Picking one crystal from crystals that contain platinum by its formation energy

The question is which of 14 crystals that contain platinum reaches a formation energy of −0.3998 eV/atom, within 0.0300 eV/atom. Candidates are calculated one after another using PBEsol in the unnamed code. Volume per atom of each candidate, from earlier calculations:

```json
[
  {"candidate": "Fe6AuPt (P4/mmm)", "volume per atom (Å³)": 12.609},
  {"candidate": "Cu2Pt (I4/mmm)", "volume per atom (Å³)": 12.579},
  {"candidate": "MnPd2Pt2Ru3 (Pmmm)", "volume per atom (Å³)": 13.780},
  {"candidate": "MnFe3Ni2Pt2 (Pmmm)", "volume per atom (Å³)": 12.370},
  {"candidate": "Pt3Si2 (P-3m1)", "volume per atom (Å³)": 15.748},
  {"candidate": "PtSiGe (half-Heusler)", "volume per atom (Å³)": 16.768},
  {"candidate": "Ga2Pd3PtGe2 (Pm)", "volume per atom (Å³)": 15.625},
  {"candidate": "Cu2PtRh (I4/mmm)", "volume per atom (Å³)": 12.929},
  {"candidate": "Pd2Pt3Si3Ge2 (Cmmm)", "volume per atom (Å³)": 14.671},
  {"candidate": "YPt6B2 (P6/mmm)", "volume per atom (Å³)": 16.078},
  {"candidate": "Ni3PtGe4 (Pm)", "volume per atom (Å³)": 13.914},
  {"candidate": "Co3Pt4Sn4 (P3m1)", "volume per atom (Å³)": 15.996},
  {"candidate": "LuPt4P2 (P4_2/mnm)", "volume per atom (Å³)": 15.789},
  {"candidate": "PdPtCl4 (Pc)", "volume per atom (Å³)": 24.151}
]
```

Among crystals that contain platinum, a larger volume per atom has mostly gone with a lower formation energy in earlier results, so that guides which candidate to try.

A first calculation for LuPt4P2 gives −0.7929 eV/atom. To raise the result, the next crystal has a smaller volume per atom: MnFe3Ni2Pt2, at 12.370 Å³. Its calculation gives −0.0638 eV/atom. A linear estimate from the last two results points to a volume per atom near 13.946 Å³. The closest remaining candidate is Ni3PtGe4, at 13.914 Å³, which gives −0.4030 eV/atom. That matches the target of −0.3998 eV/atom within the tolerance. Search done after three runs.